This section seeks the biaxial strain in the (001) plane at which Ti2TaNbRu4 (P4/mmm) attains a volume per atom of 14.971 Å³, to within 0.020 Å³, using PBEsol as implemented in GPAW. Calculations are available only at 0, +0.8, +1.6 and +2.4 %, so the answer can be given only in terms of these settings.

Starting at +0.8 %, the first run returns 14.871 Å³. The present value is too low. Given that stretching a crystal usually gives it more volume, the appropriate step is towards +2.4 %, and the run at that setting returned 15.016 Å³. A straight line through the last two runs reaches the target at about +1.90 %. The nearest available setting is +1.6 %, which gives 14.939 Å³. Since the target of 14.971 Å³ falls between the results at +1.6 % and +2.4 %, two adjacent settings, and neither is within the tolerance, the search concludes without a match. The nearer of the two is +1.6 %, which gave 14.939 Å³, and a linear interpolation suggests that the target would be reached near +1.93 %.